At which biaxial strain in the (001) plane does the strain normal to the plane of SiC3 (P-4m2) reach -1.320 %, within 0.100 %? GFN1-xTB calculations in tblite answer this. No setting other than -2, -1, +1 and +2 % can be run.

The run at +1 % comes first and returns -0.656 %. The current result is too high. Because a crystal that is stretched in a plane usually gets thinner across it, the step goes to +2 %. It gives -1.318 %. The result is close enough to -1.320 %, and the search ends here.